Calculations with PBEsol in the unnamed plane-wave code determine which strain along [111] under uniaxial stress brings the volume per atom of LiAl (Fd-3m) to 16.17 Å³, within 0.04 Å³. Runs are possible only at the following settings: -3, -1.5, 0, +1.5 and +3 %.

Starting point: 0 %, with a result of 15.77 Å³. With the result too low, the search turns to the side indicated by physics: stretching a crystal usually gives it more volume. Accordingly, +1.5 % is run next and returns 15.96 Å³. By a linear estimate through the last two points, the target lies at about +3.2 %. The next run uses +3 % and yields 16.15 Å³. The value is within the tolerance. The search ends.